# Finding the pressure that gives AlIn5P6 (P-4m2) a wanted band gap

We want the band gap of AlIn5P6 (P-4m2) to be 1.666 eV, within 0.020 eV, and vary the pressure to get there. The calculations use HSE06@PBE in GPAW. These values rest on structures relaxed earlier with PBEsol. The calculations are limited to 0, 1.5, 3 and 6 GPa, and no other settings are possible.

At 1.5 GPa the result is 1.808 eV. The result lies above the target. To find the direction, a second point is calculated at 0 GPa. It gives 1.677 eV. The result falls within the tolerance. No further runs are needed.